We searched for the share of Sc replaced by In at which Sc3AlN4 (Pmmm) had a shear modulus of 126.49 GPa, allowing a deviation of 2.00 GPa. All runs used MACE-MPA-0 in MACE. We could only run calculations at 0, 33.3, 66.7 and 100 %, so we limited the search to these settings.

Our first run was at 66.7 %. It gave 107.07 GPa.

We were below the target and did not yet know the direction, so we tested 33.3 %. The result was 127.34 GPa.

Since this was close enough to the target of 126.49 GPa, no further runs were needed.

If we interpolated between our runs, exactly 126.49 GPa would come at about 34.7 %.